### Search among crystals of space group P3m1 for a target minimum optical phonon frequency

Among 9 crystals of space group P3m1, one with a minimum optical phonon frequency of 79 cm⁻¹, within 2 cm⁻¹, was sought. Each candidate was calculated in turn with PET-OMat-S in UPET.

Before the search, the bulk modulus of each candidate was already known from earlier calculations:

| candidate | bulk modulus (GPa) |
|---|---|
| MgCdHgS3 | 53 |
| ZnCd5Se4S2 | 49 |
| GaB2Sb2As | 74 |
| Co5Ni4Pt | 194 |
| Ni3PtSiGe | 193 |
| NbGe2B | 85 |
| Cd2Hg6Se3S5 | 46 |
| Al3CoRh4 | 176 |
| ZrNb5CN5 | 297 |

Among crystals of space group P3m1, a higher bulk modulus mostly went with a higher minimum optical phonon frequency in earlier results, and the search made use of this.

The search started from Al3CoRh4, which gave 54 cm⁻¹. Being too low, this pointed to a crystal with a higher bulk modulus. The choice was Co5Ni4Pt, with 194 GPa, and it gave 39 cm⁻¹. Co5Ni4Pt did not follow the rule of thumb, and its result lay further from the target. The bulk modulus was thus not all that counted, and the search went on. To raise the value, a higher bulk modulus was needed. ZrNb5CN5, with a bulk modulus of 297 GPa, came next and gave 79 cm⁻¹. This crystal met the target of 79 cm⁻¹ and was therefore the one sought.